Search over biaxial strain in its plane for a chosen maximum zone-centre phonon frequency without LO shift of WS2 (single layer)

Target: a maximum zone-centre phonon frequency without LO shift of 421.3 cm⁻¹ for WS2 (single layer), within 1.0 cm⁻¹. Calculations with PBE in VASP search over biaxial strain in its plane. Runs can be made at -2, -1, 0, +1 and +2 % and at no other settings.

Run one: 0 %, with 425.8 cm⁻¹. That is too high, and one run does not show which way to go. A second run at +1 % gives 420.8 cm⁻¹. This is within tolerance of the target, 421.3 cm⁻¹, and the search ends after two runs. Interpolating between runs puts exactly 421.3 cm⁻¹ at about +0.90 %.